Using Quantum ESPRESSO 7.5 at the rev-vdW-DF2 level, we search for the strain along [1-100] under uniaxial stress at which the band gap of Mo4Te7Se (P3m1) equals 0.38 eV within 0.01 eV. The available runs are restricted to settings of -1, 0, +0.5 and +1 %.

The search starts at 0 % and returns 0.41 eV. The first value is above the target, and a single point cannot show the trend. A run at +0.5 % therefore follows, giving 0.38 eV. This falls within the tolerance, and the search is accordingly concluded.